# Tuning the density of TaNb3C4 (P-6m2) by biaxial strain in the (0001) plane

Target: a density of 7.69 g/cm³ for TaNb3C4 (P-6m2), within 0.02 g/cm³. Setting varied: biaxial strain in the (0001) plane. Method: PBE in Quantum ESPRESSO. Values are available at 0, +0.8, +1.6 and +2.4 %. Other settings have no entries.

At 0 %, the first run gives 7.99 g/cm³. The value so far is too high. Since stretching a crystal usually lowers its density, the next run uses +1.6 %. It gives 7.78 g/cm³. Drawing a straight line through the last two results puts the target near +2.29 %. The closest setting we can use is +2.4 %. The result is 7.68 g/cm³. This is close enough to 7.69 g/cm³. The search is complete.